Among 11 crystals of space group I-4m2 that contain oxygen, one is sought whose density equals 4.84 g/cm³ to within 0.08 g/cm³. Candidates are calculated in turn with SevenNet-0, using SevenNet 0.13.0. Each candidate is listed below with its mean atomic mass, a quantity already known:

```
candidate   mean atomic mass (u)
ErScP2O8                   33.51
LaTaSi2O8                  42.00
ScTaO4                     48.32
ZrTiSi2O8                  26.94
TaAlSiGeO8                 36.39
TaSbO4                     61.12
LaGdAs2O8                  47.83
ZrHfC2O8                   35.14
Ce2SiSnO8                  46.25
ZrHfGe2O8                  45.25
TiVO4                      27.13
```

The choice follows a trend seen in earlier results for crystals of space group I-4m2 that contain oxygen, in which a higher mean atomic mass mostly goes with a higher density.

Starting with TiVO4, one obtains a density of 3.89 g/cm³.

The value lies below the target. The search therefore turns to TaAlSiGeO8, whose mean atomic mass of 36.39 u is higher, and obtains 5.84 g/cm³.

The last two results, joined by a straight line, suggest a mean atomic mass of about 31.64 u. Among the candidates not yet calculated, ErScP2O8 (33.51 u) is closest. It gives 4.87 g/cm³.

This crystal therefore meets the requirement, and the search ends.